Problem: for ZnSiN2 (R-3m), which biaxial strain in the (11-20) plane brings the in-plane stress to -9.70 GPa within 1.00 GPa? Each trial is a PBEsol calculation in Quantum ESPRESSO 7.5. We may compute the crystal at -2, -1, +1 and +2 % and at no other setting.

Run 1, at +1 %, gives 5.58 GPa.

With the value too high and given that more stretching needs more tensile stress, the search moves to -2 %. Result: -12.54 GPa.

Between -2 % and +1 % the result crosses the target, so the next setting is -1 %. It gives -6.06 GPa.

Result: no setting found. The neighbours -2 % and -1 % bracket -9.70 GPa, both outside the tolerance, and -2 % comes closer, at -12.54 GPa. Interpolating linearly, -9.70 GPa would be reached at about -1.6 %.